Which share of Ti replaced by Nb puts the linear thermal expansion coefficient at 300 K of TiB2 (P6/mmm) at 6.93 ×10⁻⁶/K, within 0.10 ×10⁻⁶/K? Calculations with PET-OMAD-S in UPET 0.3.1 settle it. Runs are only available at 0, 33.3, 66.7 and 100 %.

At 0 % the result is 5.47 ×10⁻⁶/K. Since the starting run used an extreme setting and fell short, everything left lies on one side of it. 33.3 % is next and gives 6.60 ×10⁻⁶/K. Not far enough yet. Going further, to 100 %, gives 7.69 ×10⁻⁶/K. A straight line through the last two runs reaches the target at about 53 %. The nearest available setting is 66.7 %, which gives 6.97 ×10⁻⁶/K. This is within the tolerance, and the search is done.

Full list of runs, in the order in which they were done:

```
share replaced (%)  linear thermal expansion at 300 K (×10⁻⁶/K)
0                                                          5.47
33.3                                                       6.60
100                                                        7.69
66.7                                                       6.97
```